The ionisation energy of films that contain scandium: a screening

This search goes through 12 films that contain scandium to find an ionisation energy of 4.850 eV, within 0.100 eV. We calculate the ionisation energy with LDA in CP2K 2026.2 for one crystal at a time. r2SCAN provides the relaxed crystal structures that these calculations start from.

For each candidate, the band gap is already known from earlier calculations:

```
candidate         crystal structure    film  band gap (eV)
Sc4AlInN6(010)                 C2/m  14.0 Å           0.55
ScAl2InN4(11-20)               P3m1   5.0 Å           0.97
ScInO3(0001)                    R-3  19.1 Å           2.86
Sc3AlN4(010)                   C2/m   7.7 Å           0.55
ScGa3C3(11-20)                P-6m2   8.6 Å           0.25
ScOF(010)                    P2_1/c  10.2 Å           2.84
Sc2GeTe4(100)                 I-4m2   8.8 Å           0.57
ScTlS2(11-20)              P6_3/mmc   7.5 Å           1.72
ScGaCu2O4(11-20)              P-3m1   6.2 Å           0.99
ScGaO3(001)                    Pnma   7.5 Å           2.77
YSc2InN4(100)                I4/mmm   9.3 Å           0.92
YSc4N5(100)                    I4/m   3.6 Å           0.95
```

Earlier results for films that contain scandium show that those with a larger band gap mostly have a higher ionisation energy, and this guides the choice of the next candidate.

1. The first candidate, ScInO3(0001), gives 6.564 eV.
2. This is too high, so the next candidate has a smaller band gap: ScGaCu2O4(11-20), with 0.99 eV. It gives 4.903 eV.

This crystal is therefore the one the search looks for.